Which of 8 crystals that contain lanthanum has an effective electron mass of 0.54 mₑ, within 0.03 mₑ? We calculate the effective electron mass one candidate at a time with TPSS in VASP. The calculations start from structures that had already been relaxed with r2SCAN.

The candidates and their band gaps, known from earlier calculations, are listed below.

\begin{tabular}{lrr}
\hline
candidate & structure & band gap (eV) \\
\hline
La3Al4BiO12 & Im-3m & 3.9 \\
LaMgInO4 & I4mm & 1.7 \\
La2LuAlO6 & C2/m & 3.9 \\
LaYMgO4 & I4mm & 2.8 \\
LaLuMgO4 & I4mm & 3.0 \\
LaMgAlO4 & I4mm & 2.6 \\
LaYAl2O6 & Pmma & 4.0 \\
LaAlO3 & cubic perovskite & 3.5 \\
\hline
\end{tabular}

For crystals that contain lanthanum, earlier results indicate that the effective electron mass is mostly larger where the band gap is larger, and the search made use of this.

The first calculation, for La2LuAlO6, yields 0.99 mₑ. This is too high, so a crystal with a smaller band gap comes next: LaMgAlO4, whose band gap is 2.6 eV. It gives 0.35 mₑ. Following a linear estimate of about 3.0 eV for the band gap, we choose LaLuMgO4, the closest remaining candidate at 3.0 eV, and obtain 0.54 mₑ. This crystal therefore meets the target of 0.54 mₑ, which completes the search after three runs.